### Finding the strain along [100] under uniaxial stress at which AlGaIn4P6 (Cm) reaches a target transverse strain

We sought the strain along [100] under uniaxial stress at which the transverse strain of AlGaIn4P6 (Cm) reaches −0.454 %, within 0.100 %, using PBEsol calculations in VASP. Runs can be carried out only at -3, -1.5, +1.5 and +3 %, with no intermediate settings.

The search starts at −3 % with a result of 1.052 %. So far the value is too high. It is known that a crystal that is stretched in one direction usually shrinks across it, and the search therefore continues with +1.5 %, for which we obtain −0.497 %. The result lies close enough to −0.454 % to fall within the tolerance, and no further runs are needed.